**Search over biaxial strain in its plane for a target mean nearest-neighbour distance in GeSnSe2 (single layer)**

For GeSnSe2 (single layer) we set out to find the biaxial strain in its plane at which its mean nearest-neighbour distance reaches 2.5987 Å, within 0.0007 Å, by calculation with PBEsol in GPAW 26.7.0. Our runs are restricted to 0, +1, +2 and +4 %, which means any answer must come from among these points.

We began at 0 % and obtained 2.6009 Å.

Since the first result was too high and had come from a setting at the edge of the range, every remaining candidate lay on a single side of it. The search moved to +1 %, and this run gave 2.5972 Å.

The search ended without a setting that meets the tolerance. The target of 2.5987 Å lies between the results for the neighbouring settings 0 % and +1 %, but neither comes close enough, and the nearer of the two is +1 % with 2.5972 Å. A straight line between the two results reaches the target at about +0.6 %.